**Selection of crystals that contain niobium by maximum zone-centre phonon frequency without LO shift**

The search seeks, among 10 crystals that contain niobium, one with a maximum zone-centre phonon frequency without LO shift of 183.71 cm⁻¹ to within 20.00 cm⁻¹, calculating each candidate in turn with PET-MAD-S 1.6 in UPET 0.3.1.

The table lists the volume per atom of each candidate as obtained in earlier calculations.

```
candidate	structure	volume per atom (Å³)
Ca4NbPS8	C2/m	22.59
NbMo2	P-3m1	16.46
Ta2NbN3	P-6	11.50
NbCu2	P6_422	14.13
HfNb3N4	P-6m2	10.88
Ta4Nb4As3P5	Pm	16.45
NbAl2Ru3	P-3m1	14.14
TiNbCN	P4/mmm	10.50
HfNb2VN4	P-6m2	10.36
NbCu2Ir	P4/mmm	14.08
```

In earlier results for crystals that contain niobium, those with a larger volume per atom mostly showed a lower maximum zone-centre phonon frequency without LO shift. Candidates are chosen with this in mind.

For TiNbCN, the first candidate, the maximum zone-centre phonon frequency without LO shift comes out as 540.89 cm⁻¹.

Too high, so the search turns to a larger volume per atom, choosing NbMo2 (16.46 Å³), which gives 193.97 cm⁻¹.

This meets the target of 183.71 cm⁻¹ within the tolerance, so the crystal is the one looked for.